This search finds the pressure that brings the volume per atom of PtSi (Pnma) to 14.414 Å³, with a tolerance of 0.060 Å³. All runs were done with r2SCAN in VASP. Only the settings 0, 5, 10 and 20 GPa can be used here, so any value in between has to be judged from these runs.

Run 1 is at 0 GPa and yields 15.096 Å³. The current value is too high, and pressure lowers the volume per atom. This points to 10 GPa as the next setting. The run gives 14.409 Å³.

That meets the target within the tolerance, which ends the search after two runs. For reference, interpolating between the runs puts exactly 14.414 Å³ at about 9.93 GPa.